Here we search for the share of Ti replaced by Zr at which the band gap of BaTiO3 (cubic perovskite) equals 3.2 eV to within 0.1 eV, using PBEsol in the unnamed plane-wave code. We can only run the calculation at 0, 25, 50, 75 and 100 %.

The first run, at 25 %, gives 2.0 eV. The value is too low. With a single run we cannot yet tell the direction, so the next run is at 75 %, which gives 2.6 eV. That moved in the right direction, though not far enough. The next run is at 100 %, further on, and gives 3.2 eV. That falls within the tolerance, which finishes the search after three runs.